Using r2SCAN in VASP, we calculate the formation energy of 10 crystals that contain aluminium one by one until a value of -0.486 eV/atom, within 0.050 eV/atom, turns up. For each candidate, the volume per atom from earlier calculations is listed here.

```json
[
  {"candidate": "AlGa2InSb4", "structure": "P222_1", "volume per atom (Å³)": 24.518},
  {"candidate": "MgAl4CdO8", "structure": "F-43m", "volume per atom (Å³)": 10.007},
  {"candidate": "Sc2AlB5N8", "structure": "Cm", "volume per atom (Å³)": 8.892},
  {"candidate": "AlInAg2Te4", "structure": "P222_1", "volume per atom (Å³)": 32.359},
  {"candidate": "AlGa3SbN3", "structure": "Pmm2", "volume per atom (Å³)": 15.818},
  {"candidate": "AlGaIn2Sb2As2", "structure": "Pmm2", "volume per atom (Å³)": 28.705},
  {"candidate": "Ta5AlC6", "structure": "P-3m1", "volume per atom (Å³)": 10.923},
  {"candidate": "AlGa2InAs4", "structure": "Cm", "volume per atom (Å³)": 24.123},
  {"candidate": "Al2Au2C3", "structure": "R3m", "volume per atom (Å³)": 13.384},
  {"candidate": "ScAl2GaN4", "structure": "P2/m", "volume per atom (Å³)": 9.353}
]
```

We choose candidates with one rule in mind: in earlier results for crystals that contain aluminium, those with a larger volume per atom mostly had a higher formation energy.

1. First up is AlGa2InSb4, which gives 0.062 eV/atom.
2. The last value is too high. A smaller volume per atom points to AlGa2InAs4, at 24.123 Å³, which gives -0.469 eV/atom.

This crystal meets the target, and the search ends after two runs.